Here the pressure is varied until the Fermi velocity of Al2CoRu (Heusler) comes to 4.87 ×10⁵ m/s, allowing 0.02 ×10⁵ m/s either way. Each run is a PBEsol calculation in VASP. The set of settings is fixed at 0, 5, 10, 15 and 20 GPa, and runs outside that set are not possible.

I started at 0 GPa, which gives 4.67 ×10⁵ m/s.
The first run used a setting at one end of the range, and its value came out too low. That leaves only the settings on one side, so the next run uses 5 GPa. It gives 4.78 ×10⁵ m/s.
The linear estimate from the last two runs is about 9.1 GPa. The nearest setting I can use is 10 GPa, and it gives 4.88 ×10⁵ m/s.
That counts as a match for the target, and the search is finished after three runs.